The aim of this search is to find the strain along [0001] under uniaxial stress at which the density of HfNbCrN3 (P3m1) reaches 10.07 g/cm³, within 0.01 g/cm³. Each run is a PBEsol calculation in VASP. No run can be made at settings other than -1, 0, +1 and +2 %.

Starting at 0 %, the calculation returns 10.03 g/cm³.
A result that is too low can be corrected with a known relation, namely that stretching a crystal usually lowers its density. Following it, the search continues at −1 %, which gives 10.07 g/cm³.
This result is within the tolerance, so the search ends here.